## Finding a crystal with a given Young's modulus among crystals that contain copper

Here the task was to find, among 13 crystals that contain copper, a crystal with a Young's modulus of 127.5 GPa (tolerance 4.0 GPa). We worked through them one by one with EAM calculations in LAMMPS 22 Jul 2025. Earlier calculations had already given us the mean nearest-neighbour distance of all the candidates. They are listed here.

| candidate | structure | mean nearest-neighbour distance (Å) |
|---|---|---|
| CoNi2Cu3 | Pmmm | 2.49 |
| Co2CuAg | P2/m | 2.62 |
| AlCo2Cu | P3m1 | 2.52 |
| Al5Cu | R-3c | 2.81 |
| Co4NiCu2Pt | P2/m | 2.51 |
| CuAg | P3m1 | 2.61 |
| Cu4Ag5 | I4/mmm | 2.67 |
| Co5NiCu2 | P2/m | 2.50 |
| AlNiCu2 | P3m1 | 2.55 |
| CoCu3Pt2 | P3m1 | 2.55 |
| AlCoCu2 | R3m | 2.56 |
| Co3Ni3Cu2 | P4mm | 2.51 |
| CoCu2Pt | P4mm | 2.53 |

We relied on a trend from earlier results for crystals that contain copper: a larger mean nearest-neighbour distance mostly came with a lower Young's modulus. The first candidate was Co5NiCu2, and its Young's modulus came out as 169.7 GPa. With the result above the target, we chose Co2CuAg, which had a larger mean nearest-neighbour distance at 2.62 Å, and got 116.4 GPa. A straight line through the last two results put the target at a mean nearest-neighbour distance of about 2.60 Å. Of the crystals left, CuAg came nearest, with 2.61 Å, and it gave 124.8 GPa. That result met the target, and we were done after three runs.